Calculations with PBEsol in VASP are used to find the biaxial strain in the (001) plane that brings the band gap of PbTiO3 (I4/m) to 2.27 eV within 0.01 eV. Calculations are available only at the following settings: 0, +1, +2 and +3 %.

The search begins at 0 %, which gives 2.17 eV. The opening run was placed at the end of the range and returned a value below the target. This leaves candidate settings on one side only. The run at +2 % follows and yields 2.27 eV. The result is close enough to the target, and the search stops after two runs.